This search goes through 10 crystals that contain tellurium looking for a minimum direct gap of 0.9 eV, within 0.1 eV. We run PW91 in GPAW on one candidate at a time. Before these calculations, we relaxed all structures with r2SCAN. The mean atomic mass is already known for every candidate and is listed below.

<table>
<tr><th>candidate</th><th>mean atomic mass (u)</th></tr>
<tr><td>Zn4TeSeS2 (Cm)</td><td>66.53</td></tr>
<tr><td>CdTe (zinc blende)</td><td>120.00</td></tr>
<tr><td>Mg3Zn5Te8 (Pm)</td><td>88.79</td></tr>
<tr><td>Hg2PbTe2Se (Imm2)</td><td>157.09</td></tr>
<tr><td>HfTeH2O6 (R-3)</td><td>40.41</td></tr>
<tr><td>Zn2TeSe (P3m1)</td><td>84.33</td></tr>
<tr><td>ZnCd3Te4 (Cm)</td><td>114.13</td></tr>
<tr><td>ZrGeTe4 (Cmc2_1)</td><td>112.38</td></tr>
<tr><td>TiTeH2O6 (R-3)</td><td>27.35</td></tr>
<tr><td>ZnBeHgTe3 (Cm)</td><td>109.63</td></tr>
</table>

Earlier results for crystals that contain tellurium show that those with a higher mean atomic mass mostly have a smaller minimum direct gap. We use this to guide the choice.

1. Starting with Hg2PbTe2Se, we get a minimum direct gap of 0.5 eV.
2. Too low. Going to a lower mean atomic mass, we tried CdTe (120.00 u) and got 0.7 eV.
3. From the last two points, a straight line suggests a mean atomic mass of about 82.91 u. We picked Zn2TeSe, the closest remaining candidate at 84.33 u, and got 0.5 eV.
4. The rule of thumb did not hold for Zn2TeSe, whose result is further from the target. Other factors besides the mean atomic mass play a part, so we keep going. Since we fell short, the next candidate is Zn4TeSeS2, whose mean atomic mass is lower at 66.53 u. It comes out at 0.9 eV.

So this is the crystal we were looking for, and the search ends after four runs.